This section locates, by PBEsol calculations in CP2K 2026.2, the thickness of a film with (11-20) faces for which the ionisation energy of RbSrCO3F (P-6m2) equals 5.23 eV within 0.01 eV. Prior to these calculations, the structures were relaxed with r2SCAN. Calculations are available only at 5.3, 7.9, 10.5 and 13.2 Å.

The first run, at 5.3 Å, gives 5.07 eV. At the extreme setting the first result was too low, which leaves settings on one side only. The next run, at 7.9 Å, gave 5.16 eV. The change went the right way but fell short. Continuing to 10.5 Å gives 5.21 eV. The last step moved in the right direction but not far enough, so the next run is at 13.2 Å, further on. It gives 5.23 eV. The target of 5.23 eV is thus met within the tolerance, and the search stops here.

The table below lists every run described above, in chronological order.

| thickness (Å) | ionisation energy (eV) |
|---|---|
| 5.3 | 5.07 |
| 7.9 | 5.16 |
| 10.5 | 5.21 |
| 13.2 | 5.23 |